I want the pressure at which the change in volume per atom of Li2MoGeO6 (R-3) reaches -4.0 %, within 0.2 %. I calculate it with PBEsol in VASP 6.6.1. Only 2, 4, 6 and 8 GPa can be computed, so I stay with those.

At 6 GPa the result is -3.4 %. Too high. One run does not show which way to go, so I try 4 GPa. It gives -2.3 %. From a straight line through the last two runs: about 7.1 GPa. Next run at 8 GPa, the closest I can use. Result: -4.4 %. There is no setting to report. The target sits between the results for the adjacent settings 6 GPa and 8 GPa, and neither is close enough. Of the two, 8 GPa is closer (-4.4 %). On a straight line between them, -4.0 % corresponds to about 7.2 GPa.